Searching among crystals of space group P2/m that contain tungsten for a given transverse speed of sound

Which of the 8 crystals of space group P2/m that contain tungsten has a transverse speed of sound of 2.415 km/s, within 0.080 km/s? We calculate the transverse speed of sound of one candidate after another with PET-MAD-S 1.6 in UPET.

The following table gives the volume per atom of every candidate, as found in earlier calculations.

```
candidate	volume per atom (Å³)
VW2MoSi8	13.092
AgW3	16.221
NbW2MoSi8	13.582
W3MoSi8	13.311
TaW3	16.385
TaW2MoSi8	13.547
ZrWMo2N4	10.575
AlW7	15.766
```

Among crystals of space group P2/m that contain tungsten, a larger volume per atom has mostly gone together with a lower transverse speed of sound in earlier results. This trend, which we apply only within crystals of space group P2/m that contain tungsten, guides our choice.

For the first candidate, AlW7, the calculation gives 2.647 km/s. That is too high, so the next candidate should have a larger volume per atom: AgW3, with 16.221 Å³, which gives 2.458 km/s. We have therefore found the crystal in question and can stop here.